Searching among films that contain cobalt for a prescribed density of states near the Fermi level

Among 12 films that contain cobalt, we seek one whose density of states near the Fermi level is 0.73 states/eV per atom within 0.02 states/eV per atom, calculating candidates one by one with r2SCAN in the unnamed plane-wave code. Previous calculations provide the mean nearest-neighbour distance for all of the candidates. These values are given below.

| candidate | crystal structure | film | mean nearest-neighbour distance (Å) |
|---|---|---|---|
| Ta10CoNiMo8(110) | – | 9 Å, Ni at the surface | 2.669 |
| CoGe(110) | C2/m | 10.6 Å | 2.332 |
| CoCuSn2(10-10) | P-3m1 | 13.8 Å | 2.523 |
| Fe2Co3Ge(10-10) | P-3m1 | 10.3 Å | 2.406 |
| Co2NiSi6(100) | I4/mmm | 7.5 Å | 2.292 |
| Mn5Al3Co10Sn2(110) | – | 10 Å, Sn at the surface | 2.422 |
| Ta8Co(110) | I4/mmm | 20.3 Å | 2.743 |
| AlCoAg(100) | I4mm | 8.7 Å | 2.460 |
| FeCo8Ni3(10-10) | P-31m | 7.4 Å | 2.374 |
| HfCo4Ge6(001) | I-42m | 12.8 Å | 2.340 |
| LaCoSi(100) | – | 8 Å, Si at the surface | 2.442 |
| CoNi4Si5(001) | – | 14 Å, Co at the surface | 2.252 |

Earlier results for films that contain cobalt show that those with a larger mean nearest-neighbour distance mostly have a higher density of states near the Fermi level, and this guides the choice of candidate.

1. We begin with LaCoSi(100), which gives 0.48 states/eV per atom.
2. As the result falls short of the target, the next candidate should have a larger mean nearest-neighbour distance. Ta10CoNiMo8(110), with 2.669 Å, yields 0.72 states/eV per atom.

The result agrees with the target of 0.73 states/eV per atom to within the tolerance, so this crystal is the one required.